## Screening crystals of space group Cmmm by longitudinal speed of sound

The question is which of 13 crystals of space group Cmmm has a longitudinal speed of sound of 6.561 km/s, within 0.100 km/s. The longitudinal speed of sound is calculated with PET-OMat-S in UPET, one candidate at a time.

Earlier calculations give the mean nearest-neighbour distance of each candidate, as listed in the table below.

| candidate | mean nearest-neighbour distance (Å) |
|---|---|
| AlIn3Ni2 | 2.57 |
| Ag2Ir3Ru5 | 2.68 |
| TiNbS4 | 2.41 |
| Co2WMo | 2.63 |
| TiMo3 | 2.71 |
| Zr2ZnInNi | 2.64 |
| TiMnO4 | 1.93 |
| MnIr5 | 2.70 |
| Co2NiRuSi8 | 2.34 |
| Y2MgNiAg | 2.81 |
| MoSeO4 | 2.03 |
| Nb3MoO8 | 2.05 |
| Hf2TiVN4 | 2.19 |

Within crystals of space group Cmmm, previous results suggest that a larger mean nearest-neighbour distance usually comes with a lower longitudinal speed of sound, so the mean nearest-neighbour distance serves as a guide.

1. The crystal AlIn3Ni2 comes first, and its longitudinal speed of sound turns out to be 4.173 km/s.
2. Since the result lies below the target, the next candidate should have a smaller mean nearest-neighbour distance. The crystal MoSeO4, with 2.03 Å, gives 6.862 km/s.
3. Following a straight line through the last two results, the target should lie at a mean nearest-neighbour distance of about 2.09 Å. The nearest candidate still available is Nb3MoO8, with 2.05 Å, and it gives 7.306 km/s.
4. For Nb3MoO8 the result departed from the target against expectation, showing that the mean nearest-neighbour distance is only part of the picture. The search carries on from here. To bring the result down, a crystal with a larger mean nearest-neighbour distance is needed, and Co2NiRuSi8, with a mean nearest-neighbour distance of 2.34 Å, gives 6.539 km/s.

This meets the target of 6.561 km/s within the tolerance, so this crystal is the match, after four runs.